At which share of Cd replaced by Zn does the formation energy of CdSnO2 (Cm) reach -1.278 eV/atom, within 0.005 eV/atom? We answer this with PBEsol calculations in VASP 6.6.1. No setting other than 0, 33.3, 66.7 and 100 % can be sampled.

The first run, at 66.7 %, gives -1.315 eV/atom.

The value is too low. To learn which way to move, a second run at 33.3 % is made, giving -1.280 eV/atom. No further adjustment is required, as this result meets the tolerance.